We search 12 crystals of four elements for a formation energy of −1.02 eV/atom, allowing a tolerance of 0.10 eV/atom. Each candidate is treated individually with VASP 6.6.1 at the PBE level.

For every candidate, the mean atomic mass is available beforehand and is summarized in the table.

\begin{tabular}{lr}
\hline
candidate & mean atomic mass (u) \\
\hline
Zr2Hf2H7O (Pm) & 46.9 \\
Al4Ga3As6P (Cm) & 57.0 \\
Sr2HfTaO6 (C2/m) & 63.1 \\
LuTiSeO6 (P312) & 44.2 \\
Ni3Ag2PdSn2 (Pm) & 92.0 \\
AlGa4In3O12 (P-3m1) & 42.1 \\
HfTiSi2O8 (P2) & 34.2 \\
Tm4Zr5Fe2As4 (P4/mbm) & 102.9 \\
Fe2WMoO8 (P2) & 43.3 \\
SrLi3ScTe4 (P-43m) & 73.8 \\
CaZrAu2Se4 (I-4m2) & 105.1 \\
Zr18FeCo4Si4 (Pm) & 75.8 \\
\hline
\end{tabular}

Within crystals of four elements, a higher mean atomic mass has mostly been found together with a higher formation energy in previous results, and this observation informs which candidate is examined next. Calculation of the formation energy of LuTiSeO6, the first candidate, gives −2.21 eV/atom. The result being too low, the search proceeds to Zr18FeCo4Si4, whose mean atomic mass of 75.8 u is higher. It returns −0.42 eV/atom. From a straight line through the last two results, a mean atomic mass of about 65.2 u is expected to meet the target. The remaining candidate nearest to this is Sr2HfTaO6, at 63.1 u, giving −3.12 eV/atom. A linear estimate places the target at a mean atomic mass of about 73.0 u. Among the candidates still available, SrLi3ScTe4 (73.8 u) lies nearest and returns −0.99 eV/atom. This crystal is therefore the one sought, and the search ends after four runs.